To find a crystal among 14 crystals that contain lanthanum with a volume per atom of 15.5 Å³ to within 0.6 Å³, sequential LDA calculations were carried out in VASP 6.6.1. The previously known mean atomic mass of the candidates is tabulated below.

```
candidate     structure  mean atomic mass (u)
La2SnPbO6            R3                 69.97
KLaZr2O6           Pmm2                 45.64
LaRu4P12           Im-3                 53.82
LaSi2          I4_1/amd                 65.03
LaLu2YO6             Pm                 67.38
LaY              P4/mmm                113.91
LaSbO4           Cmc2_1                 54.11
LaYO3              P3m1                 55.16
LaMg2Cu9       P6_3/mmc                 63.29
LaCu2            P6/mmm                 88.67
La2TiNiO6         Fm-3m                 48.04
LaInO3             P3m1                 60.35
LaPtBi     half-Heusler                180.99
La2ScAlO6          C2/m                 44.58
```

For crystals that contain lanthanum, earlier results indicated that the volume per atom was mostly larger when the mean atomic mass was higher. The choice of candidates followed this trend.

1. The calculation for LaSbO4, the first candidate, yielded 13.3 Å³.
2. Since the value fell short of the target, the next candidate was chosen with a higher mean atomic mass. The calculation for LaLu2YO6 (67.38 u) yielded 13.1 Å³.
3. Against the expected tendency, LaLu2YO6 gave a value further from the target. The mean atomic mass was therefore not the only factor, and the search went on. Since the value fell short of the target, the next candidate was chosen with a higher mean atomic mass. The calculation for LaCu2 (88.67 u) yielded 19.1 Å³.
4. A straight line through the last two results placed the target at a mean atomic mass of about 75.90 u. Of the remaining candidates, La2SnPbO6 came closest, with 69.97 u, and gave 15.5 Å³.

This crystal was accordingly the one sought, and no further candidates were examined after four runs.